The aim here is to find the biaxial strain in the (111) plane at which Mg2OsH6 (Fm-3m) has a mean nearest-neighbour distance of 1.8347 Å, within 0.0004 Å, using PBEsol calculations in GPAW. No intermediate settings are available, as runs are limited to -1.5, 0, +1.5 and +3 %.

Starting at -1.5 % gives a value of 1.8238 Å. At this point the result is too low. It is known that stretching a crystal usually moves its atoms apart, so the search moves to 0 %, obtaining 1.8334 Å. The change was in the right direction but too small, so we go further, to +3 %, which yields 1.8356 Å. The last two runs, joined by a straight line, point to about +1.8 %. Running at the nearest available setting, +1.5 %, gives 1.8347 Å. This meets the target of 1.8347 Å within the tolerance, which concludes the search.